Searching crystals that contain hafnium for a chosen Debye temperature

We look for a crystal among 12 crystals that contain hafnium with a Debye temperature of 376 K. A deviation of up to 8 K is accepted. Each candidate is calculated separately with UPET 0.3.1 at the PET-OMat-S level.

The table below shows the mean nearest-neighbour distance for each candidate. These values come from earlier calculations.

| candidate | mean nearest-neighbour distance (Å) |
|---|---|
| HfTi4N5 (I4/m) | 2.11 |
| MgHfSe3 (R-3) | 2.66 |
| HfNiGe (half-Heusler) | 2.53 |
| ZrHf2Ge2O10 (R3m) | 2.09 |
| HfCo2NiSi4 (Pm) | 2.35 |
| Hf3Mo2N5 (R-3m) | 2.21 |
| Hf3TaSi8 (C222) | 2.60 |
| HfNiRuSi2 (I-4m2) | 2.45 |
| Hf2CrCN2 (P3m1) | 2.17 |
| Hf5SiN8 (F-43m) | 2.01 |
| Hf3C2N (Immm) | 2.30 |
| HfCo2 (cubic Laves) | 2.57 |

In earlier results for crystals that contain hafnium, candidates whose mean nearest-neighbour distance is larger mostly have a Debye temperature that is lower. We rely on this when choosing.

The search begins with ZrHf2Ge2O10, which gives 454 K. Since the value is too high, we look for a larger mean nearest-neighbour distance. Hf3Mo2N5 has 2.21 Å. It gives 415 K. A straight line through the last two points hits the target near a mean nearest-neighbour distance of 2.33 Å. The best remaining match is HfCo2NiSi4, at 2.35 Å. Its result is 386 K. A linear estimate from the last two points suggests a mean nearest-neighbour distance near 2.40 Å. The closest remaining crystal is HfNiRuSi2, at 2.45 Å. The result is 410 K. The result for HfNiRuSi2 does not follow the trend. The mean nearest-neighbour distance is not the only thing that counts. Since the value is too high, we look for a larger mean nearest-neighbour distance. HfNiGe has 2.53 Å. It gives 371 K. The result is close enough to the target. So this crystal is the one we wanted.